Here the question is which crystal among 11 crystals of space group I-4m2 reaches a maximum zone-centre phonon frequency without LO shift of 922.9 cm⁻¹, within 20.0 cm⁻¹. We calculate the maximum zone-centre phonon frequency without LO shift candidate by candidate with PET-MAD-S 1.6 in UPET. Before starting, we gather the mean nearest-neighbour distance of each candidate from earlier calculations in the following table.

| candidate | mean nearest-neighbour distance (Å) |
|---|---|
| YInMoSiS8 | 2.264 |
| Zn3Hg2SeS4 | 2.425 |
| Mg5TeS4 | 2.496 |
| LaSc2AlN4 | 2.172 |
| W4CS | 2.229 |
| GaGeSbS4 | 2.489 |
| Sn4Pb | 2.870 |
| TiCuAgRu | 2.567 |
| LaV2InO8 | 1.811 |
| Ga2CuPS2 | 2.313 |
| Zn5Se4S | 2.422 |

Earlier results for crystals of space group I-4m2 show that those with a larger mean nearest-neighbour distance mostly have a lower maximum zone-centre phonon frequency without LO shift, and we use this to guide the choice of candidates. The first candidate is GaGeSbS4, and the calculation gives 290.1 cm⁻¹. The result lies below the target. Following the rule of thumb, we pick a crystal whose mean nearest-neighbour distance is smaller, namely LaV2InO8 (1.811 Å), and obtain 912.5 cm⁻¹. This matches the target of 922.9 cm⁻¹, so the search stops after two runs.